To find out at which biaxial strain in the (001) plane the band gap of SrO (rock salt) equals 3.09 eV within 0.01 eV, a series of PBEsol runs was made in CP2K. The available runs cover 0, +0.75, +1.5 and +2.25 %, and nothing in between or beyond.

The search begins at 0 %, with a result of 3.14 eV. An extreme setting was tried first. The value there is too high. Only one direction is left open. Setting +0.75 % is run next. It yields 3.09 eV. This is close enough to the target of 3.09 eV, and the search ends after two runs.